Our aim was to find a candidate among 12 silver-doped crystals with a change in volume per atom within 0.10 % of 1.57 %. The calculations were done one crystal at a time in MACE with MACE-MPA-0+D3(BJ). From earlier calculations we already know the distance to the site's neighbours for every candidate. These values are shown here:

| candidate | crystal structure | defect | mean distance to neighbours (Å) |
|---|---|---|---|
| Hg2TeSe | R3m | Ag-doped, cell of 28 atoms | 2.687 |
| Cd3Cu2Sn3O8 | C2 | Ag-doped, cell of 32 atoms | 2.656 |
| Zn5Te4Se | R3m | Ag-doped, cell of 40 atoms | 2.719 |
| GaSe | P-6m2 | Ag-doped, cell of 32 atoms | 2.546 |
| Si3SnO8 | Cmmm | Ag-doped, cell of 24 atoms | 2.068 |
| Mg3Zn2O5 | R-3m | Ag-doped, cell of 40 atoms | 2.287 |
| Cd2SeSO8 | Pm | Ag-doped, cell of 24 atoms | 2.342 |
| NaFeO2 | C2/m | Ag-doped, cell of 32 atoms | 2.452 |
| SrCaF4 | R-3m | Ag-doped, −1.5% biaxial strain in the (0001) plane, cell of 24 atoms | 2.423 |
| As2Te3 | R-3m | Ag-doped, cell of 35 atoms | 2.786 |
| SnS2 | P6_3mc | Ag-doped, cell of 24 atoms | 2.531 |
| CdHgBr4 | P-4m2 | Ag-doped, +2% biaxial strain in the (001) plane, cell of 24 atoms | 2.667 |

Earlier results for silver-doped crystals show that those with a larger distance to the site's neighbours mostly have a smaller change in volume per atom. We used this to guide which candidate to try.

We started with Ag-doped CdHgBr4, which gives 0.18 %. The value is below the target, so we picked Ag-doped GaSe, which has a smaller distance to the site's neighbours (2.546 Å). Its result is 1.62 %. This crystal fits the target of 1.57 %, and the search ends after two runs.